We go through 11 crystals that contain sodium one at a time, computing the band gap with PBE in GPAW, until one lands within 0.080 eV of 1.720 eV. Before these calculations, another method, PBEsol, relaxes the crystal structures. Each candidate comes with a known mean atomic mass, as follows:

| candidate | mean atomic mass (u) |
|---|---|
| NaSn2 (Fmmm) | 87 |
| NaLuS2 (R-3m) | 66 |
| NaGaTeS (R3m) | 63 |
| NaInI2O6 (Pc) | 49 |
| Na2TaNbO6 (P4/mmm) | 42 |
| NaMnO2 (P-1) | 27 |
| NaLi2AgH8N4 (C2) | 13 |
| NaLiBi2O6 (R3) | 54 |
| NaLi3Se2 (Cmme) | 34 |
| Na2CrO4 (Cmcm) | 23 |
| NaZnF3 (Pnma) | 29 |

For crystals that contain sodium, earlier results link a higher mean atomic mass to a smaller band gap in most cases. That guides which candidate comes next. The calculation for NaGaTeS, our first pick, gives 0.952 eV. The result lies below the target. Next is Na2TaNbO6, whose mean atomic mass is lower (42 u), and it yields 1.717 eV. The result meets the target of 1.720 eV, so this crystal is the answer.